Calculations with PBEsol in VASP are used to find the pressure at which Os (hcp) has a basal-plane Drude plasma energy of 8.18 eV, within 0.01 eV. Calculations can be carried out at 0, 1.5, 3, 4.5 and 6 GPa and at no other settings.

The search is started at 0 GPa, where 8.06 eV is obtained. The first run was made at one end of the available settings, and its value was too low. Only settings on one side remain, so 3 GPa was run next. It gave 8.12 eV. A straight line through the last two runs reaches the target at about 6.0 GPa. The nearest available setting, 6 GPa, gives 8.17 eV. The result is close enough to 8.18 eV, so the search is ended. In total, three runs were made.

The runs are summarized in the following table in order of execution.

| pressure (GPa) | basal-plane Drude plasma energy (eV) |
|---|---|
| 0 | 8.06 |
| 3 | 8.12 |
| 6 | 8.17 |